This section describes how I searched 15 crystals of space group Cmce for a formation energy of −2.56 eV/atom (within 0.10 eV/atom), computing the formation energy for each candidate in turn with PBE+U in VASP.

The table below gives the known mean atomic mass for every candidate.

| candidate | mean atomic mass (u) |
|---|---|
| Mg2V2CrO8 | 25.42 |
| Sr2MnF6 | 38.24 |
| NaSrCrO3 | 35.10 |
| RbSrFeO3 | 46.16 |
| Mg2V2FeO8 | 25.72 |
| NaSrMnO3 | 35.59 |
| NiPd2F6 | 42.84 |
| RbSrCrO3 | 45.51 |
| Eu2FeF6 | 52.64 |
| RbBaCrO3 | 53.80 |
| MgTi2Ni2O8 | 28.11 |
| Eu2Ge4Sn3 | 105.62 |
| CsRbMnO3 | 53.55 |
| Eu3GaSn2Sb | 126.40 |
| KSrCrO3 | 37.79 |

For crystals of space group Cmce, earlier calculations show that the formation energy mostly rises with the mean atomic mass: a higher mean atomic mass usually comes with a higher formation energy. This guided my choice. The formation energy of MgTi2Ni2O8, the first candidate, is −2.38 eV/atom. To bring the result down, I turned to Mg2V2CrO8, which has a lower mean atomic mass of 25.42 u. Its result is −2.59 eV/atom. This crystal is therefore the one I was looking for.